This section determines the biaxial strain in the (0001) plane at which W4Te5Se3 (P3m1) has a mean nearest-neighbour distance of 2.657 Å, to within 0.001 Å, using rev-vdW-DF2 calculations in VASP. Only a fixed set of settings could be run, namely -0.8, 0, +0.8 and +1.6 %.

I began at 0 %, which gave 2.647 Å.

It is known that stretching a crystal usually moves its atoms apart. Because the current value was too low, this pointed to +0.8 % as the next setting, and the run there gave 2.652 Å.

From a straight line through the previous two runs, I estimated about +1.60 %. The nearest setting available was +1.6 %, where the value came out as 2.657 Å.

This is within the tolerance, so the search ended there after three runs.